Volume per atom as a control parameter for the pressure of Se (bcc)

The question addressed here is the volume per atom needed for the pressure of Se (bcc) to reach 12.7 GPa within 0.9 GPa. It is answered by revPBE calculations run in the unnamed code. Calculations are available only at 18.235, 19.064, 19.893, 21.551, 22.38 and 23.208 Å³.

At 19.064 Å³, the starting point, the value is 7.3 GPa.

So far the value is too low. It is known that a smaller volume means a higher pressure. The next run accordingly used 18.235 Å³ and obtained 12.1 GPa.

This satisfies the tolerance around the target 12.7 GPa, and the search concludes after two runs.